This search goes through 9 crystals that contain phosphorus one at a time, calculating the minimum direct gap with r2SCAN+rVV10 in VASP 6.6.1, until one reaches 0.86 eV within 0.06 eV. The table below gives the formation energy of every candidate, taken from earlier calculations.

| candidate | structure | formation energy (eV/atom) |
|---|---|---|
| Pb4P2Te2S5 | R-3m | −0.35 |
| SnPBr | P3m1 | −0.29 |
| InB5P3N3 | Amm2 | 0.05 |
| GaB5P3N3 | Amm2 | −0.15 |
| Ga4As3P | Pc | −0.45 |
| NbTl3P2Cl2 | Fmm2 | −0.52 |
| Al4AsP3 | Amm2 | −0.69 |
| Al2AsP | P-4m2 | −0.66 |
| Ga3B5P2N6 | P3m1 | 0.06 |

Among crystals that contain phosphorus, a higher formation energy has mostly gone with a smaller minimum direct gap in earlier results. The search uses this as a guide.

First up is Al4AsP3, which gives 1.72 eV. Too high. Moving to a higher formation energy, we try SnPBr (−0.29 eV/atom), which gives 1.34 eV. Above target, hence a candidate with a higher formation energy: InB5P3N3, with 0.05 eV/atom, giving 0.69 eV. Since that is too low, GaB5P3N3 is run next for its lower formation energy (−0.15 eV/atom). It gives 0.79 eV. Search ended with nothing in range. To reach 0.86 eV, the crystal would need a formation energy somewhere between −0.29 eV/atom and −0.15 eV/atom, judging by the results so far and the rule we have followed. No untried candidate falls there. Best result: 0.79 eV, for GaB5P3N3.